Calculations with PBE in the unnamed plane-wave code are used, one candidate at a time, to find which of 11 cadmium-doped crystals has a change in volume per atom of 3.224 % to within 0.100 %. The table below lists the distance to the site's neighbours of each candidate, taken from earlier calculations.

| candidate | crystal structure | defect | mean distance to neighbours (Å) |
|---|---|---|---|
| LuScSi2O7 | C2 | Cd-doped, cell of 44 atoms | 2.3274 |
| GaInSbP | R3m | Cd-doped, cell of 28 atoms | 2.7194 |
| ZnSb2O4 | P4_2/mbc | Cd-doped, cell of 28 atoms | 2.2981 |
| Al3GaO6 | Cm | Cd-doped, cell of 40 atoms | 2.0907 |
| Sn4As3 | R-3m | Cd-doped, cell of 28 atoms | 2.8245 |
| LuAl7Au3 | R-3c | Cd-doped, cell of 44 atoms | 2.7018 |
| In3Sn | Cmmm | Cd-doped, cell of 32 atoms | 3.3639 |
| Ga3InSb4 | Cm | Cd-doped, cell of 32 atoms | 2.7894 |
| Mg2AgPd | Cmmm | Cd-doped, +1.2% biaxial strain in the (110) plane, cell of 32 atoms | 3.0958 |
| ScGaO3 | Cm | Cd-doped, cell of 30 atoms | 2.3347 |
| Li7Pb2 | Cmmm | Cd-doped, cell of 36 atoms | 3.0844 |

Among cadmium-doped crystals, a larger distance to the site's neighbours has mostly gone with a smaller change in volume per atom in earlier results, and the choice of candidates follows this.

1. First, Cd-doped In3Sn is calculated, giving a change in volume per atom of -0.396 %.
2. The result is too low, so the next candidate should have a smaller distance to the site's neighbours: Cd-doped ScGaO3, at 2.3347 Å, which gives 2.135 %.
3. Too low a result points to a smaller distance to the site's neighbours, and Cd-doped Al3GaO6, at 2.0907 Å, is calculated next, yielding 3.163 %.

Here the tolerance is met, and this crystal is the one that was looked for.